The aim is to find the biaxial strain in the (001) plane at which Fe3Ni5Pt2 (C2/m) has a density of 11.347 g/cm³, to within 0.010 g/cm³. The runs use PBE in VASP 6.6.1. The available settings are 0, +1.5, +3 and +4.5 %, and no others.

The first run, at +3 %, gives 11.251 g/cm³.
We are too low at the moment. Since stretching a crystal usually lowers its density, 0 % is the sensible next step. It comes out at 11.490 g/cm³.
The last two runs, joined by a straight line, point to about +1.8 %. So the next run is at +1.5 %, the nearest setting available, and it gives 11.353 g/cm³.
Good enough. The search is finished.